Take SiGe (Pmma). We change its pressure until the lattice parameter c is 5.556 Å, within 0.006 Å. The calculations are PBEsol, done in CP2K. Nothing between the listed points is computed. The available settings are 0, 1.5, 3 and 6 GPa.

At 3 GPa, the first run gives 5.522 Å.

The value came out too low. What we know is that pressure usually shortens the lattice parameters. So 0 GPa is the sensible next step. It gives 5.590 Å.

Use the last two points for a linear estimate. That gives about 1.5 GPa. The available setting nearest to it is 1.5 GPa, with 5.554 Å.

This is close enough to 5.556 Å. We are done, after three runs.